I searched 10 crystals with the rock-salt structure for a minimum direct gap of 4.646 eV, with a tolerance of 0.200 eV, calculating one candidate at a time with LDA (VWN) in FLEUR MaX-R8.1. For the structures I used r2SCAN relaxations done in advance, with a different method from the one used here. The mean atomic mass is already known for every candidate, as listed below.

<table>
<tr><th>candidate</th><th>mean atomic mass (u)</th></tr>
<tr><td>SrO</td><td>51.81</td></tr>
<tr><td>PbTe</td><td>167.40</td></tr>
<tr><td>ZnO</td><td>40.69</td></tr>
<tr><td>PbSe</td><td>143.09</td></tr>
<tr><td>GeTe</td><td>100.11</td></tr>
<tr><td>AlN</td><td>20.49</td></tr>
<tr><td>MgO</td><td>20.15</td></tr>
<tr><td>CsI</td><td>129.91</td></tr>
<tr><td>LiF</td><td>12.97</td></tr>
<tr><td>MgSe</td><td>51.64</td></tr>
</table>

In earlier results for crystals with the rock-salt structure, the ones with a higher mean atomic mass mostly had a smaller minimum direct gap, which is what I used here. First I calculated GeTe and got 0.352 eV. To bring the value up, LiF is chosen for its lower mean atomic mass (12.97 u). Result: 9.080 eV. A linear estimate from the last two results gives a mean atomic mass of roughly 57.24 u, so I went with SrO (51.81 u), the closest left, and got 3.247 eV. Linearly, the last two results point to a mean atomic mass of about 42.49 u. The nearest remaining crystal is ZnO with 40.69 u. It comes out at 2.315 eV. That result for ZnO goes against the trend, so the mean atomic mass alone doesn't decide it. I continued from this point. To bring the value up, MgO is chosen for its lower mean atomic mass (20.15 u). Result: 4.666 eV. So this is the crystal I was looking for.